Calculations with PBEsol in VASP were used to determine at which biaxial strain in the (10-10) plane the band gap of AlN (wurtzite) comes to 4.027 eV, within 0.020 eV. Runs are available at 0, +1, +2 and +3 % and at no other settings, which means the setting in question can only be one of these.

Starting at +2 %, the calculation gives 3.921 eV.

Being too low, this value calls for a second run to settle the direction, made at 0 % and giving 4.112 eV.

Drawing a straight line through the two most recent points puts the target at roughly +0.9 %, and the run at +1 %, the nearest available setting, yields 4.034 eV.

That is close enough to 4.027 eV to fall within the tolerance, and no further runs were needed.

Each run mentioned above appears in the table that follows, listed in the sequence in which it was made.

```
strain (%),band gap (eV)
2,3.921
0,4.112
1,4.034
```